The task is to find the pressure at which GaCu3N (Pm-3m) has a mean nearest-neighbour distance of 2.145 Å, give or take 0.003 Å. We use PBE in the unnamed plane-wave code and try one setting after another. Only 0, 2.5, 5, 7.5 and 10 GPa are available as settings for the runs, and any answer must be chosen from among them.

The first run is made at 0 GPa and gives a value of 2.158 Å. With a value that is too high, we can use what physics tells us to pick the next setting. In this case pressure usually brings the atoms closer together, which points toward 2.5 GPa, and that setting gives 2.143 Å. The result lies within the tolerance, which means the search is finished. Reaching 2.145 Å took two runs.